## The volume per atom of Si2GeSnO8 (Imm2) as a function of pressure

The aim is to find the pressure at which the volume per atom of Si2GeSnO8 (Imm2) reaches 8.905 Å³, within 0.030 Å³. This is determined by a series of TPSS calculations in VASP 6.6.1. Calculations are available only at the following settings: 0, 5, 10 and 15 GPa.

At 0 GPa, the initial calculation yields 9.425 Å³. The result up to this point is too high. Given that pressure lowers the volume per atom, the setting 5 GPa is examined next. It gives 9.233 Å³. A straight line through the last two results reaches the target at about 13.5 GPa. The nearest available setting, 15 GPa, gives 8.912 Å³. The result lies within the tolerance, so the search is concluded.